**Strain along [010] under uniaxial stress as a control parameter for the uniaxial stress of CsB2C6 (Amm2)**

This section determines which strain along [010] under uniaxial stress brings the uniaxial stress of CsB2C6 (Amm2) to 4.45 GPa within 0.40 GPa, using PBE in VASP. Calculations are available only at -1.6, -0.8, +0.8 and +1.6 %.

The search starts at +0.8 %, where the result is 2.09 GPa. It is known that more stretching needs more tensile stress. Given a result that is too low, the search continued with +1.6 %, which gave 4.51 GPa. With this result inside the tolerance, the search is complete. Interpolation between the runs places the exact value of 4.45 GPa at about +1.580 %.